Question: which of the 14 crystals that contain tungsten reaches a formation energy of −0.6729 eV/atom, within 0.0500 eV/atom? It is answered by calculating one candidate at a time with r2SCAN+D3(BJ) in GPAW. Already available for every candidate is its mean atomic mass:

| candidate | structure | mean atomic mass (u) |
|---|---|---|
| W2MoSnS8 | P3m1 | 69.90 |
| WMo3Se2S6 | Pm | 68.50 |
| ReW3Te4S4 | Pm | 114.70 |
| ZrTaW2S8 | Pmm2 | 74.69 |
| W2MoS6 | Cm | 72.89 |
| W2As2IBr | Pm | 120.72 |
| HfWSeS3 | P3m1 | 89.58 |
| NbW3S8 | Pm | 75.08 |
| ReWTe2S2 | P-6m2 | 114.89 |
| WMoTeSe2S | Pm | 99.57 |
| WSeS | P3m1 | 98.29 |
| WAsI | Pm | 128.55 |
| Ta2W2TeSe7 | Cm | 117.50 |
| NbWTe2Se2 | P3m1 | 114.98 |

For crystals that contain tungsten, earlier results suggest that a higher mean atomic mass mostly comes with a higher formation energy. The candidates are picked with this in mind.

Starting with ReWTe2S2, the result is −0.2381 eV/atom. Since the value is too high, the search moves to a lower mean atomic mass. The choice is WSeS (98.29 u), which gives −0.8108 eV/atom. Drawing a straight line through the last two results gives a mean atomic mass of about 102.29 u for the target. Next, then, is WMoTeSe2S (99.57 u), with −0.6461 eV/atom. Match found. The search is complete after three runs.